This memo records a search among 13 point defects in crystals that contain aluminium for a defect formation energy of 6.5 eV within 0.2 eV, calculating one candidate at a time with PBE in Quantum ESPRESSO.

Candidate maximum shifts of a host atom from earlier calculations are tabulated below.

| candidate | crystal structure | defect | max. shift of a host atom (Å) |
|---|---|---|---|
| AlIn3O6 | R3 | Al vacancy, cell of 39 atoms | 0.27 |
| Al2CuIr | Pmmm | Cu vacancy, −3% biaxial strain in the (100) plane, cell of 31 atoms | 0.07 |
| Al2Ru | I4/mmm | Ru vacancy, cell of 26 atoms | 0.07 |
| Al2GaInN4 | Cm | N vacancy (site 8 of 8), cell of 31 atoms | 0.23 |
| Al5BP6 | Cm | Al interstitial, cell of 37 atoms | 1.92 |
| Al2Ga4PN5 | P3m1 | Al vacancy (site 2 of 2), cell of 35 atoms | 0.57 |
| AlGaNi2 | Heusler | Al-on-Ni antisite, cell of 32 atoms | 0.12 |
| AlIn5P6 | P-4m2 | In vacancy (site 3 of 3), cell of 23 atoms | 0.11 |
| AlGaIn2As4 | P-42m | Ga interstitial, cell of 33 atoms | 0.11 |
| Y2ScAlN4 | P2/m | Al-on-Y antisite (site 1 of 2), cell of 32 atoms | 0.20 |
| Al6NiRh2Ru3 | Immm | Al-on-Ru antisite (8-fold site), cell of 24 atoms | 0.13 |
| AlIn3P4 | Pmm2 | P vacancy (next to 4 In), cell of 31 atoms | 0.41 |
| ScAlCS | Pmm2 | Al-on-Sc antisite, cell of 32 atoms | 0.13 |

Among point defects in crystals that contain aluminium, maximum shift of a host atom and defect formation energy mostly rise together in earlier results: a larger maximum shift of a host atom goes with a higher defect formation energy. The search uses this. The first candidate is the In vacancy in AlIn5P6, with a defect formation energy of 4.2 eV. To raise the value, a crystal with a larger maximum shift of a host atom is taken: the P vacancy in AlIn3P4, at 0.41 Å. Its result is 2.4 eV. The rule of thumb fails for the P vacancy in AlIn3P4, whose result moved away from the target. The maximum shift of a host atom is not the sole influence. Further candidates follow. Since the value falls short of the target, the Al vacancy in Al2Ga4PN5 is chosen next for its larger maximum shift of a host atom of 0.57 Å. Result: 6.4 eV. Result accepted: the Al vacancy in Al2Ga4PN5, with 6.4 eV. This meets the target of 6.5 eV after three runs.